We look for the biaxial strain in the (001) plane at which WO3 (P-42_1m) has a density of 6.665 g/cm³, within 0.007 g/cm³. The runs use PBE in VASP. The search is limited to -1.2, 0, +1.2 and +2.4 %. Runs at other settings are not possible.

The first run, at +2.4 %, gives 6.627 g/cm³. The current value is too low, and stretching a crystal usually lowers its density. We therefore try 0 % and get 6.708 g/cm³.

A straight line through the last two runs reaches the target near +1.3 %. The closest available setting is +1.2 %, which gives 6.665 g/cm³. That matches 6.665 g/cm³ within the tolerance, and the search is done.